## Finding the biaxial strain in the (001) plane that gives Si2GeSn (P-4m2) a chosen mean nearest-neighbour distance

For Si2GeSn (P-4m2), I searched for the biaxial strain in the (001) plane that gives a mean nearest-neighbour distance of 2.472 Å within 0.003 Å, using calculations with PET-OMat-S in UPET 0.3.1. I could only run the calculations at -2.4, -1.2, 0, +1.2 and +2.4 %.

For a starting point I chose 0 %. This gave 2.498 Å.

The value so far was too high. Since stretching a crystal usually moves its atoms apart, I moved to -1.2 %, which gave 2.486 Å.

The straight line through the two most recent points meets the target at about -2.6 %, so I chose -2.4 % as the nearest possible setting. This gave 2.473 Å.

Since this lies within the tolerance, I took it as the final result and stopped.

The table below lists all of my runs in the order I made them.

<table>
<tr><th>strain (%)</th><th>mean nearest-neighbour distance (Å)</th></tr>
<tr><td>0</td><td>2.498</td></tr>
<tr><td>-1.2</td><td>2.486</td></tr>
<tr><td>-2.4</td><td>2.473</td></tr>
</table>